## Finding a target lattice parameter c among crystals of the WC type

I am searching 12 crystals of the WC type for a lattice parameter c of 4.31 Å, within 0.08 Å, calculating one candidate at a time with rSCAN in GPAW.

Candidates with their mean atomic mass, known in advance:

```
candidate  mean atomic mass (u)
TaN                       97.48
AlN                       20.49
WP                       107.41
TaP                      105.96
SiC                       20.05
WN                        98.92
AlW                      105.41
IrRu                     146.64
TaAs                     127.94
AlRu                      64.03
NbN                       53.46
TaAl                     103.97
```

From what I have seen before for crystals of the WC type, the mean atomic mass and the lattice parameter c tend to rise together. I pick candidates on that basis.

Candidate 1 is TaP. Result: 3.32 Å. That is too low, so next is a crystal with a higher mean atomic mass: IrRu, at 146.64 u. It gives 4.33 Å. Good enough: this crystal meets the target, and it took two runs.